The question was which of 12 crystals of space group I-42d has a longitudinal speed of sound of 4.12 km/s, within 0.20 km/s. I calculated the longitudinal speed of sound one candidate at a time with PBEsol in VASP.

From calculations done before, the volume per atom of each candidate is as follows:

```
candidate  volume per atom (Å³)
TlAgSe2                  28.420
ZnGeN2                   11.306
GaInN2                   13.275
SrSiAs2                  24.765
InAlN2                   12.709
GaAlP2                   20.297
AlAgSe2                  24.076
BeSnAs2                  21.968
SnS2                     27.504
CdSnP2                   25.106
NaBO2                     8.518
ZnSnAs2                  25.093
```

Earlier results for crystals of space group I-42d show that those with a larger volume per atom mostly have a lower longitudinal speed of sound, so I used that to guide the choice.

The first candidate was NaBO2, and its longitudinal speed of sound came out as 9.29 km/s. Too high, so I picked SnS2, whose volume per atom of 27.504 Å³ is larger. Its result was 2.44 km/s. Drawing a straight line through the last two points suggests a volume per atom of roughly 22.848 Å³. The closest remaining candidate is BeSnAs2, at 21.968 Å³, which gave 4.86 km/s. The last two results, joined by a straight line, point to a volume per atom of about 23.661 Å³. Among those left, AlAgSe2 is closest with 24.076 Å³. Its result was 4.14 km/s. This one fits, and the search ended after four runs.